Question: which of the 11 crystals that contain strontium reaches a formation energy of −3.20 eV/atom, within 0.10 eV/atom? It is answered by calculating one candidate at a time with WC in SIESTA.

Earlier calculations give the following values of volume per atom for the candidates.

| candidate | structure | volume per atom (Å³) |
|---|---|---|
| SrBiAsS6 | P312 | 25.6 |
| Sr2Cl2O | Cmmm | 22.9 |
| Sr3V2O8 | R-3m | 13.9 |
| Sr2ZrHfO6 | P4/mmm | 14.0 |
| SrCaNb2O6 | P4/mmm | 12.8 |
| Sr2TiVO6 | P4/mmm | 11.5 |
| Sr3HfNb2O9 | P-3m1 | 13.3 |
| SrCaTi2O6 | P4mm | 11.7 |
| Sr2NbSnO6 | P4/mmm | 13.6 |
| SrCd2S3 | Cmmm | 25.3 |
| SrCaPt3O8 | R3m | 13.7 |

Earlier results for crystals that contain strontium show that those with a larger volume per atom mostly have a higher formation energy. This guides the choice of the next candidate.

The search begins with Sr3V2O8, which gives −3.04 eV/atom.

Since the value is too high, the search moves to a smaller volume per atom. The choice is Sr3HfNb2O9 (13.3 Å³), which gives −3.22 eV/atom.

This is the crystal that was looked for, so the search ends here.